### Finding the biaxial strain in the (0001) plane that gives SnS2 (P6_3mc) the wanted mean nearest-neighbour distance

At which biaxial strain in the (0001) plane does the mean nearest-neighbour distance of SnS2 (P6_3mc) come to 2.574 Å, within 0.002 Å? Calculations with LDA in SIESTA 5.4.2 answer this. Keep in mind that calculations are possible at -1, 0, +1 and +2 % only.

At 0 %, the first run gives 2.585 Å.

So far the result is too high, and it is known that stretching a crystal usually moves its atoms apart. The search therefore continues with −1 % and obtains 2.575 Å.

That is close enough to 2.574 Å to lie within the tolerance, so the search stops after two runs.